For GaAlP2 (P3m1), which pressure gives a density of 3.395 g/cm³, to within 0.010 g/cm³? Calculations with PBEsol, run in VASP, will tell us. The runs are restricted to 0, 2, 4, 6 and 8 GPa, and no other settings can be used.

Starting at 0 GPa, we obtain 3.248 g/cm³. The current value is too low, and pressure raises the density. This points towards 2 GPa, where the result is 3.320 g/cm³. From a straight line through the two most recent points, the target lies near 4.1 GPa. At 4 GPa, the nearest available setting, the result is 3.389 g/cm³. As this falls within the tolerance, we stop the search, having made three runs in total.